Looking for the biaxial strain in the (001) plane that puts the density of TaWC2 (C2/m) at 15.45 g/cm³ to within 0.02 g/cm³, using PBEsol calculations in VASP. The available settings are limited to -2.25, -1.5, -0.75 and 0 %, and the answer must be sought among these.

The first run, at 0 %, gives 15.16 g/cm³.

The value so far is too low. Since stretching a crystal usually lowers its density, the next run uses −0.75 %, which gives 15.30 g/cm³.

Drawing a straight line through the last two points puts the target near −1.55 %. So next is −1.5 %: 15.44 g/cm³.

That is within the tolerance, so the search stops here after three runs.